The aim here is to identify, among 9 crystals that contain tin, a crystal whose Fermi velocity equals 7.4 ×10⁵ m/s within 0.3 ×10⁵ m/s. Candidates are calculated one after another with PBE in the unnamed plane-wave code. The mean nearest-neighbour distance of each candidate is known from earlier calculations and is listed below.

```
candidate   structure  mean nearest-neighbour distance (Å)
AlSn          WC type                                2.944
ZnSnO2          P-6m2                                2.232
SnPb             R-3m                                3.473
MnNi2Sn       Heusler                                2.623
TiCo2Sn       Heusler                                2.637
GaSn        NiAs type                                2.945
AuPtSn2         P-3m1                                2.786
RhSn        NiAs type                                2.701
YSn3       Cu3Au type                                3.341
```

Earlier results for crystals that contain tin show that those with a larger mean nearest-neighbour distance mostly have a higher Fermi velocity, and this guides the choice of candidates.

The first candidate is GaSn, for which the Fermi velocity comes out as 11.0 ×10⁵ m/s. Being too high, this value points to a crystal with a smaller mean nearest-neighbour distance. MnNi2Sn, with 2.623 Å, is calculated next and gives 4.5 ×10⁵ m/s. The last two results, joined by a straight line, point to a mean nearest-neighbour distance of about 2.767 Å. This is best matched among the remaining candidates by AuPtSn2 (2.786 Å), for which the value is 7.3 ×10⁵ m/s. This crystal is therefore the one sought, and the search ends.